The target is a volume per atom of 28.38 Å³ for Sb4Te3S3 (C2/m), within 0.04 Å³. To find the biaxial strain in the (100) plane that gives it, runs with PBE+D3(BJ) in CP2K were made. For this search, the permitted settings are -1.5, -0.75, 0, +0.75 and +1.5 % and no others.

Starting at 0 %, the calculation yields 28.58 Å³.

So far the value is too high. Since stretching a crystal usually gives it more volume, the next setting lies on the side that corrects this, and -0.75 % gives 28.38 Å³. This lies within the tolerance, and the search ends here.